Screening crystals that contain antimony for a target maximum zone-centre phonon frequency without LO shift

Which of 12 crystals that contain antimony reaches a maximum zone-centre phonon frequency without LO shift of 587 cm⁻¹, within 20 cm⁻¹? To answer this, I computed the maximum zone-centre phonon frequency without LO shift of one candidate at a time with PET-MAD-S 1.6 in UPET. The mean nearest-neighbour distance of every candidate is known from earlier calculations and is given in the following table.

```
candidate,mean nearest-neighbour distance (Å)
CaGa2Sb2 (R-3m),2.71
GaBSb2 (P3m1),2.39
Al2GaSb2N (P3m1),2.31
CsKCa2Sb2 (Pmmm),3.35
Al2InSb2As (I-4m2),2.62
Al2GaIn2Sb5 (R3m),2.71
GaIn4Sb5 (Imm2),2.76
AlGa3Sb2N2 (Cm),2.12
K2Sn2SbP (P3m1),2.99
PdSb2 (Pa-3),2.71
WSbAs3 (R-3c),2.56
Al2Ga4SbP5 (Pm),2.38
```

I chose candidates using a trend seen in earlier results for crystals that contain antimony: those with a larger mean nearest-neighbour distance mostly have a lower maximum zone-centre phonon frequency without LO shift.

1. The first candidate was CaGa2Sb2, for which I obtained a maximum zone-centre phonon frequency without LO shift of 255 cm⁻¹.
2. With the result too low, I selected AlGa3Sb2N2, which has a smaller mean nearest-neighbour distance of 2.12 Å. It yielded 648 cm⁻¹.
3. A linear estimate from the last two results places the target near a mean nearest-neighbour distance of 2.21 Å. The nearest remaining candidate is Al2GaSb2N, with 2.31 Å, which gave 590 cm⁻¹.

The crystal thus meets the criterion, and the search was complete after three runs.